Using PBEsol in VASP 6.6.1, we determine the biaxial strain in the (100) plane at which Sr2SnO4 (I4/mmm) attains a volume per atom of 15.03 Å³, to within 0.04 Å³. We compute this quantity only at -2, -1, 0, +1 and +2 %.

The search begins at 0 %, which yields 14.81 Å³. Because stretching a crystal usually gives it more volume and the present value is too low, we choose +2 % as the next setting. It gives 15.25 Å³. A straight line through the last two runs reaches the target at about +1.0 %. The nearest available setting, +1 %, gives 15.03 Å³. With this value inside the tolerance around the target of 15.03 Å³, the search concludes.